### Screening crystals of space group F-43m by maximum zone-centre phonon frequency without LO shift

We look for a crystal with a maximum zone-centre phonon frequency without LO shift of 294.2 cm⁻¹ within 4.0 cm⁻¹ among 12 crystals of space group F-43m. Each candidate gets its own LDA calculation in GPAW 26.7.0.

Earlier calculations supply the bulk modulus for all candidates. We list them in the table below.

| candidate | bulk modulus (GPa) |
|---|---|
| MgCuPdSn | 121 |
| TaMnAlIr | 262 |
| LiMgAgSn | 66 |
| MgAgPdSn | 113 |
| TaNbW2 | 269 |
| TaRuW2 | 308 |
| LiAgPtSn | 126 |
| TaW2Mo | 297 |
| LiZnPtSn | 118 |
| LiMgRhSn | 105 |
| TaNbRuW | 275 |
| Fe2CoGe | 249 |

To choose candidates, we use a trend from earlier results: among crystals of space group F-43m, a higher bulk modulus mostly comes with a lower maximum zone-centre phonon frequency without LO shift.

First we compute TaNbRuW and find a maximum zone-centre phonon frequency without LO shift of 246.8 cm⁻¹. The result falls short of the target. Next comes Fe2CoGe, whose bulk modulus is lower at 249 GPa, and it yields 271.3 cm⁻¹. The value lies below the target, so the next candidate has a lower bulk modulus: LiAgPtSn at 126 GPa, giving 335.7 cm⁻¹. We now compare the remaining candidates with the range that the search rule and the results define: a bulk modulus between 126 GPa and 249 GPa. None of them lies inside it, and the search closes here. The nearest value so far is 271.3 cm⁻¹, for Fe2CoGe.